# Finding a target minimum optical phonon frequency among crystals with the Heusler structure that contain tin

Using SevenNet-0 in SevenNet, I compute the minimum optical phonon frequency of one candidate after another among 8 crystals with the Heusler structure that contain tin until one is at 133 cm⁻¹ to within 3 cm⁻¹.

I collected the volume per atom of the candidates from earlier calculations:

| candidate | volume per atom (Å³) |
|---|---|
| Ni2AuSn | 14.9 |
| VCr2Sn | 14.1 |
| MnAu2Sn | 19.1 |
| CuAu2Sn | 18.3 |
| CuPd2Sn | 15.8 |
| Ni2CuSn | 13.3 |
| CuAg2Sn | 18.0 |
| Co2CuSn | 13.1 |

Earlier results for crystals with the Heusler structure that contain tin show that those with a larger volume per atom mostly have a lower minimum optical phonon frequency. I use this to choose the next candidate. For CuAg2Sn, the first candidate, the result is 79 cm⁻¹. The result is below the target, so I picked VCr2Sn, with a smaller volume per atom of 14.1 Å³. Result: 46 cm⁻¹. The result for VCr2Sn moved away from the target, against the rule of thumb, so the volume per atom is not all that counts. To bring the value up I chose Co2CuSn, whose volume per atom of 13.1 Å³ is smaller. Its result is 134 cm⁻¹. Good enough: this crystal meets the target, and it took three runs.